The task is to find the share of Sc replaced by Ti that brings the lattice parameter a of ScN (rock salt) to 4.4652 Å, within 0.0020 Å, with PET-OMAD-S calculations in UPET. Calculations are available only at 0, 3.7, 6.25 and 12.5 %.

The search starts at 12.5 %, which gives 4.4232 Å. The value from the first run, made at an extreme setting, lies below the target. With the search thus confined to one side, 6.25 % follows and gives 4.4445 Å. By a linear estimate from the last two runs, the target lies at about 0.2 %. The nearest setting, 0 %, yields 4.4662 Å. This is close enough to the target, and three runs suffice.